We want to find the pressure that brings the minimum direct gap of Si3N4 (I-43d) to 4.179 eV, within 0.008 eV. The minimum direct gap is calculated with PBEsol, using Quantum ESPRESSO. Runs are possible at 0, 4, 8, 12 and 16 GPa and at no other setting.

The first run, at 0 GPa, gives 4.128 eV. The starting setting sat at the edge of what is available, and the value it produced is too low. That leaves only settings on one side. Running 4 GPa next gives 4.174 eV. The value falls within the tolerance of the target, which completes the search in two runs.